**Determination of the share of In replaced by Al at which InSe (C2/m) attains a specified density**

For InSe (C2/m), the share of In replaced by Al is to be found at which the density equals 4.0 g/cm³ within 0.1 g/cm³. Runs are made with rVV10 in the unnamed plane-wave code. Only the settings 0, 25, 50, 75 and 100 % can be used for runs.

A first calculation is made at 0 %, with the result 5.8 g/cm³. The first run was made at an extreme of the available settings, and the value obtained was too high. Only the settings on one side therefore remain, and 50 % is taken next. It gives 4.6 g/cm³. A linear estimate from the last two results places the target near 75 %. The closest setting available is 75 %, which yields 4.0 g/cm³. Agreement with the target within the tolerance is reached, and the search is closed, three runs having been made.

The following table lists every run mentioned in the preceding text, in the sequence in which the runs were made.

| share replaced (%) | density (g/cm³) |
|---|---|
| 0 | 5.8 |
| 50 | 4.6 |
| 75 | 4.0 |